## Determination of the strain along [001] under uniaxial stress at which Fe3C (Pnma) attains a target volume per atom

It was to be determined at which strain along [001] under uniaxial stress the volume per atom of Fe3C (Pnma) comes to 9.566 Å³ within 0.008 Å³. Calculations were performed with SevenNet at the SevenNet-0 level. For this search, computations are limited to the settings -2, -1, 0, +1 and +2 %.

The first run, at 0 %, gave 9.485 Å³. So far the result is too low. It is known that stretching a crystal usually gives it more volume. Accordingly, +1 % is chosen as the next setting, and 9.525 Å³ is obtained. The last two results, joined by a straight line, place the target at about +2.0 %. At +2 %, the nearest setting available, 9.566 Å³ was obtained. The target of 9.566 Å³ is thus met within the tolerance, and the search is ended after three runs.

In the table below, each run described above is given in the order of execution.

```
strain (%)	volume per atom (Å³)
0	9.485
1	9.525
2	9.566
```